Which of the 15 crystals that contain selenium has a Young's modulus of 64 GPa? A result within 1 GPa is accepted, and the Young's modulus is obtained for each candidate separately from MACE-MPA-0+D3(BJ) calculations in MACE.

Earlier calculations give the formation energy of the candidates, which is tabulated below.

\begin{tabular}{lr}
\hline
candidate & formation energy (eV/atom) \\
\hline
Ga3InTeSe3 (P3m1) & -0.4894 \\
Hf2SeS3 (Cm) & -1.6236 \\
AlGaSe3 (C2/m) & -0.6845 \\
Al2SeS (R3m) & -0.7670 \\
ScAlSe3 (P3m1) & -1.2700 \\
Sn4SeS7 (P3m1) & -0.5331 \\
Zr2SeS3 (P-3m1) & -1.5651 \\
As2Se3 (C2/m) & -0.1294 \\
Zn2Cd2TeSe2S (P3m1) & -0.5539 \\
Cd4Hg2SeS5 (P3m1) & -0.5001 \\
KGdTeSe (R3m) & -1.6193 \\
MgAl2Se2S2 (R-3m) & -1.1617 \\
MnBi2Te2Se2 (R-3m) & -0.3147 \\
In4Se3S (R3m) & -0.5241 \\
Mg2Cd6Te3Se4S (Cm) & -0.6336 \\
\hline
\end{tabular}

For crystals that contain selenium, earlier results indicate that the Young's modulus is mostly lower where the formation energy is higher. This trend is used in choosing the next candidate.

For Mg2Cd6Te3Se4S, taken first, the Young's modulus comes out as 35 GPa.

A value below the target calls for a crystal with a lower formation energy. The choice falls on KGdTeSe (−1.6193 eV/atom), which yields 52 GPa.

Since the result falls short of the target, the next candidate should have a lower formation energy. Hf2SeS3 is chosen (−1.6236 eV/atom), and 64 GPa is obtained.

The crystal sought has thus been found, after three runs.